At which share of S replaced by Se does the formation energy of NbPtSnS6 (single layer) reach -0.4451 eV/atom, within 0.0060 eV/atom? We answer this with PBEsol calculations in GPAW. Our choice is restricted to 0, 33.3, 66.7, 83.3 and 100 %, because these are the only settings at which a run can be done.

We start at 0 % and obtain -0.5750 eV/atom. With the first run at one end of the range giving too low a value, the search can only continue toward the other end. The next step is 66.7 %, which yields -0.4854 eV/atom.

The linear estimate from the two latest results is about 97 %. The closest setting to that is 100 %, which gives -0.4454 eV/atom. This matches the target of -0.4451 eV/atom within the tolerance, so the search stops after three runs.